The aim here is to find the biaxial strain in its plane that gives SnS2 (single layer) a maximum zone-centre phonon frequency without LO shift of 347.45 cm⁻¹, within 2.00 cm⁻¹. All runs use PET-OMAD-S, in UPET 0.3.1. Runs are available only at -2.4, -1.2, 0, +1.2 and +2.4 %.

Starting at -1.2 %, the value is 359.82 cm⁻¹. The value is too high. The direction is not yet known. A second run at 0 % gives 351.25 cm⁻¹. The value moved toward the target but did not reach it. So the next run is at +1.2 %, further along. It gives 342.73 cm⁻¹. The search ends without a match. 0 % and +1.2 % are adjacent settings, and their results bracket 347.45 cm⁻¹. Neither is close enough. 0 % comes closest, at 351.25 cm⁻¹. Between the two, a straight line crosses 347.45 cm⁻¹ at about +0.5 %.